For Si7Sn3 (R3m), the volume per atom depends on the biaxial strain in the (0001) plane. Using GFN1-xTB in tblite, we search for the biaxial strain in the (0001) plane that gives 24.72 Å³, within 0.04 Å³. Consider only -0.75, 0, +0.75 and +1.5 %, since runs at any other setting are not possible here.

Start with 0 %. The result is 24.97 Å³.

With the value too high, the next setting is chosen on the side indicated by the fact that stretching a crystal usually gives it more volume. This is -0.75 %, and the result is 24.71 Å³. Since this agrees with the target 24.72 Å³ within the tolerance, the search stops here.